### Finding the share of In replaced by Al that gives YIn3N4 (R-3m) a chosen volume per atom

For YIn3N4 (R-3m), the share of In replaced by Al is sought at which the volume per atom comes to 12.9 Å³ (within 0.2 Å³). The runs use PBEsol in VASP. Only the settings 0, 33.3, 50, 83.3 and 100 % are available for runs.

The search starts at 100 %, which gives 9.8 Å³.

Since the first run sat at one end of the range and came out too low, only the settings on the opposite side are left. 83.3 % is next and gives 10.3 Å³.

Not far enough yet. At 50 %, further in the same direction, the result is 11.4 Å³.

By a straight line through the last two points, the target lies at about 5 %. 0 % is nearest and gives 13.0 Å³.

That is within the tolerance. The search stops here, after four runs.

Every run made so far is collected below, earliest first.

```
share replaced (%)	volume per atom (Å³)
100	9.8
83.3	10.3
50	11.4
0	13.0
```